# Searching crystals of space group R3m for a chosen formation energy

Which of 11 crystals of space group R3m has a formation energy of -2.432 eV/atom, within 0.090 eV/atom? We calculate the formation energy with SevenNet-l3i5 in SevenNet, one candidate at a time. The next table collects the mean nearest-neighbour distance for each candidate, as found in earlier calculations.

```
candidate    mean nearest-neighbour distance (Å)
Ga2AsP                                     2.406
Zn7Se5S2                                   2.433
SrCa3Al6O13                                1.888
Ga2In2Sb3P                                 2.622
Zn3CdSe3S                                  2.452
Zn3AlInO6                                  1.979
Cd5Te2Se2S                                 2.690
In4SbAsP2                                  2.638
Li3NbTe3S                                  2.470
MgAlInO4                                   1.960
CuScO2                                     1.998
```

Earlier results on crystals of space group R3m point to a trend: where the mean nearest-neighbour distance is larger, the formation energy is mostly higher. This trend guides the choice.

We begin the search with SrCa3Al6O13 and obtain -3.039 eV/atom. The value is too low. Next comes CuScO2, whose mean nearest-neighbour distance of 1.998 Å is larger, and it gives -2.046 eV/atom. Linear estimate: a mean nearest-neighbour distance of about 1.955 Å. Among the remaining crystals, MgAlInO4 (1.960 Å) comes nearest, and its result is -2.402 eV/atom. With this crystal the search is complete after three runs, since it is the one we are looking for.